Using r2SCAN+D3(BJ) in the unnamed plane-wave code, we calculate the shear modulus of 13 crystals that contain zirconium one by one until a value of 51 GPa, within 3 GPa, is found. As a starting point, the table below gives the mean nearest-neighbour distance of each candidate, taken from earlier calculations.

| candidate | structure | mean nearest-neighbour distance (Å) |
|---|---|---|
| ZrHf2Te2S4 | C2/m | 2.611 |
| ZrHf2Se2S4 | C2/m | 2.568 |
| Sc2Zr2O7 | Fd-3m | 2.100 |
| ZrHf2PtS8 | P-1 | 2.473 |
| ZrHf2Se5S | Cm | 2.627 |
| ZrSe2 | P2_1/c | 2.670 |
| SrZrTeO2 | P4/mmm | 2.461 |
| ZrHf2TeSeS4 | Cm | 2.589 |
| ZrSe2 | I4_1/amd | 2.659 |
| ZrGeO4 | Cmmm | 1.931 |
| Zr3Se5S | Cm | 2.641 |
| ZrSe2 | CdI2 type | 2.688 |
| ZrTeSe | P-3m1 | 2.777 |

The choice of the next candidate follows a tendency seen in earlier results for crystals that contain zirconium, where a larger mean nearest-neighbour distance mostly goes with a lower shear modulus.

A first calculation for Sc2Zr2O7 yields 88 GPa. Since the result is too high, the next candidate should have a larger mean nearest-neighbour distance. We choose SrZrTeO2, with 2.461 Å, and obtain 51 GPa. No further crystals need to be examined, since this one meets the target within the tolerance.